Task: find the biaxial strain in the (001) plane at which the minimum direct gap of ZnO (rock salt) reached 1.729 eV, within 0.020 eV. Calculations were run with PBE in Quantum ESPRESSO. Runs were possible only at 0, +1.5, +3 and +4.5 %.

First run at 0 %: 2.015 eV. The result of the first run, made at an end of the range of settings, was too high. That left only the settings on one side. +3 % was tried next and gave 1.768 eV. The last step went the right way but not far enough, so the next run was at +4.5 %, further on. It gave 1.675 eV. The search stopped without success. Runs at the neighbouring settings +3 % and +4.5 % fell on either side of the target, 1.729 eV, both outside the tolerance. +3 % was the closer, with 1.768 eV. By linear interpolation the target corresponded to about +3.6 %.